## Determination of the biaxial strain in the (001) plane at which GeSn3O8 (C2/m) attains a given band gap

For GeSn3O8 (C2/m), the band gap depends on the biaxial strain in the (001) plane. The aim is to find the setting that gives 0.75 eV within a tolerance of 0.04 eV, and PBE calculations in CP2K 2026.2 are used for this. The geometries were taken from an earlier relaxation carried out with PBEsol. Only a limited set of settings is available for the calculations, namely -3, -1.5, 0, +1.5 and +3 %.

The first run, at −3 %, gives 1.43 eV. The first run was made at the extreme setting, and the value obtained is too high. Only settings on one side remain, so −1.5 % is taken next. It gives 1.14 eV. If the last two points are joined by a straight line, the target is met at roughly +0.5 %. At 0 %, the nearest setting that can be used, the result is 0.90 eV. A straight line through the last two runs reaches the target at about +0.9 %. The nearest available setting is +1.5 %, which gives 0.73 eV. The required value, 0.75 eV, is reproduced within the tolerance, and the search is concluded.